We searched for the pressure that brings the lattice parameter a of CuPt (R-3m) to 2.709 Å within 0.001 Å, calculating each setting with r2SCAN in GPAW. Calculations are available only at 0, 1.5, 3 and 6 GPa, so the answer is limited to these settings.

A first calculation at 0 GPa yields 2.721 Å.

Given that pressure usually shortens the lattice parameters, a value that is too high points toward 3 GPa, and the run there gave 2.709 Å. The result falls within the tolerance, so no further runs are needed. In total the search took two runs.